Using PBE in VASP 6.6.1, we calculated the ionisation energy for one candidate at a time in order to find which of 11 films with (0001) faces reaches 4.134 eV within 0.100 eV.

The mean nearest-neighbour distance of each candidate, as obtained in earlier calculations, appears in the table below.

```
candidate         crystal structure                    film  mean nearest-neighbour distance (Å)
Rb2KBi(0001)                      –  12 Å, K at the surface                               3.7979
YGa3O6(0001)                      –   9 Å, Y at the surface                               1.9459
Al2Rh4S9(0001)                    –  8 Å, Al at the surface                               2.3314
In2O3(0001)                    R-3c                   4.9 Å                               2.0535
CaMg2Bi2(0001)                P-3m1                  15.2 Å                               2.9827
La2O3(0001)                   P-3m1                   6.2 Å                               2.4326
Al2GaBiO6(0001)                   –  9 Å, Bi at the surface                               1.9153
NaMo3S3(0001)                P6_3/m                   4.4 Å                               2.5226
MgSnO3(0001)                    R-3                  19.0 Å                               2.0372
AlGaO3(0001)                      –  9 Å, Ga at the surface                               1.8734
Ge15Sb2N18(0001)                  –  8 Å, Sb at the surface                               1.9277
```

For films with (0001) faces, previous calculations indicate that those with a larger mean nearest-neighbour distance mostly have a lower ionisation energy, and the next candidate was chosen on this basis.

The first candidate, Rb2KBi(0001), gave an ionisation energy of 2.414 eV. The result lies below the target. The next candidate, CaMg2Bi2(0001), has a smaller mean nearest-neighbour distance (2.9827 Å) and gave 3.797 eV. Since the value was too low, NaMo3S3(0001) was calculated next, its mean nearest-neighbour distance of 2.5226 Å being smaller. The result was 4.144 eV. This crystal thus satisfies the target of 4.134 eV and concludes the search.